# Search over biaxial strain in the (001) plane for a target density of Co2NiPtSi4 (Pm)

This section finds the biaxial strain in the (001) plane giving Co2NiPtSi4 (Pm) a density of 8.10 g/cm³, within 0.01 g/cm³, using PBEsol calculations in VASP. Runs exist for -3, -2, -1 and 0 % only. Other settings are not covered.

A first calculation at −3 % gives 8.38 g/cm³. −2 % is chosen next. The value so far is too high, and stretching a crystal usually lowers its density. The run with −2 % gives 8.29 g/cm³.

A straight line through the last two runs reaches the target at about +0.1 %. The nearest available setting is 0 %, which gives 8.10 g/cm³. That lies within the tolerance, so no further runs are made.